Among 12 crystals that contain nitrogen, I searched for one with an effective electron mass within 0.03 mₑ of 0.26 mₑ, calculating the candidates one at a time with LDA in CP2K 2026.2. For each candidate, the band gap is already known from earlier calculations. I collect these values in the following table.

```
candidate	structure	band gap (eV)
ScIn3N4	Pc	0.944
YAlBN3	P3m1	1.754
Al5GaN6	P31m	4.081
Bi4NClO4	C2/m	0.450
ZnTeH4N2	P2_1	2.502
Zr2Si2GeSnN8	Pm	1.962
Si5GeN8	I-4	3.747
ScAlB2N4	P3m1	1.817
YScGa2N4	Cm	1.342
Al6PN5	P-6m2	1.391
Ti2N2O	Cmc2_1	2.082
AlGaIn2N4	Cm	0.948
```

For crystals that contain nitrogen, earlier results indicate that a larger band gap mostly goes with a larger effective electron mass, and I chose the candidates with this in mind.

My first calculation was for YAlBN3. The result is 0.32 mₑ. That is too high, so I turned next to a crystal with a smaller band gap: Al6PN5, whose band gap is 1.391 eV. It gives 0.25 mₑ. This crystal meets the target of 0.26 mₑ, and I ended the search here.